At which shear strain between [100] and [001] does the mean nearest-neighbour distance of ZrS (P4/nmm) come to 2.5756 Å, within 0.0008 Å? Calculations with AM05 in VASP answer this. You may choose from 0, +2.25, +4.5 and +6.75 %, and no other settings are possible.

The first run, at 0 %, gives 2.5914 Å.

Since the starting setting was an extreme one and its result came out too high, the search can only move in one direction. Trying +2.25 % gives 2.5831 Å.

Drawing a straight line through the last two results gives an estimate of about +4.3 %. We run at +4.5 %, the nearest available setting, and get 2.5796 Å.

Next, a linear estimate from the last two runs gives about +7.1 %, so the run is made at +6.75 %. It gives 2.5755 Å.

This result lies within the tolerance, and the search ends here.